Among 16 crystals of space group Amm2 that contain phosphorus, which one has a density of 4.394 g/cm³ to within 0.200 g/cm³? We calculate the density with SevenNet-l3i5 in SevenNet, taking one candidate at a time.

Before the search begins, the mean atomic mass is known for all candidates. The values are listed below.

| candidate | mean atomic mass (u) |
|---|---|
| AlIn3As3P | 78 |
| Al3InAs3P | 56 |
| Ga4SbP3 | 62 |
| Au2PbSbP | 151 |
| Ga4As3P | 67 |
| GaIn3As3P | 84 |
| Li4Fe3MoP4 | 35 |
| Al2In2As3P | 67 |
| B4AsP3 | 26 |
| Al4SbP3 | 40 |
| In4As3P | 89 |
| Al4AsP3 | 34 |
| In4AsP3 | 78 |
| TaNb2P3 | 77 |
| AlGa3P4 | 45 |
| Al4As3P | 45 |

The search is guided by a trend seen in earlier results for crystals of space group Amm2 that contain phosphorus, namely that those with a higher mean atomic mass mostly also have a higher density. Our first calculation is for In4AsP3, and the result is 4.787 g/cm³. The result lies above the target, and we therefore turn to a crystal with a lower mean atomic mass: Ga4As3P, whose mean atomic mass is 67 u. It gives 4.842 g/cm³. With Ga4As3P the value moves away from the target, which shows that the mean atomic mass is not the only factor. We carry on with the search. Since the value is too high, we choose Al3InAs3P, which has a lower mean atomic mass of 56 u. The calculation yields 3.856 g/cm³. Drawing a straight line through the last two results, we expect the target near a mean atomic mass of 62 u. The closest remaining candidate is Ga4SbP3 (62 u), which yields 4.501 g/cm³. This crystal therefore meets the target of 4.394 g/cm³ within the tolerance, and the search ends after four runs.